Screening crystals that contain sodium for a target minimum direct gap

We search 10 crystals that contain sodium for a minimum direct gap of 1.40 eV, allowing 0.07 eV. The candidates are calculated one after another with PBE, using Quantum ESPRESSO. The structures used here come from an earlier relaxation with PBEsol. The mean atomic mass of every candidate is already known and is listed below.

```
candidate  structure  mean atomic mass (u)
NaAgH2O2        Pma2                  27.5
Na3BiO4         Cmmm                  42.7
NaLaTi2O6     P4/mmm                  35.4
NaSnP         P6_3mc                  57.6
Na7AgO4         R-3m                  27.7
NaAg3I4        P-43m                 106.8
NaAgF2          R-3m                  42.2
NaLiAl2O4     C222_1                  18.5
Na2SnPbI6     P4/mmm                 113.3
NaLaPb2O6      I-42m                  67.2
```

The choice is guided by earlier results for crystals that contain sodium, in which a higher mean atomic mass mostly comes with a smaller minimum direct gap.

1. The first candidate is NaLaPb2O6, with a minimum direct gap of 0.18 eV.
2. The result is below the target. We therefore turn to a crystal with a lower mean atomic mass, namely Na7AgO4 (27.7 u), and obtain 1.12 eV.
3. This is too low, so the next candidate should have a lower mean atomic mass: NaLiAl2O4, with 18.5 u. It gives 4.20 eV.
4. A straight line through the last two results puts the target at a mean atomic mass of about 26.9 u. Among the remaining candidates, NaAgH2O2 comes nearest, with 27.5 u, and gives 1.44 eV.

This is the crystal we were looking for, so the search ends here.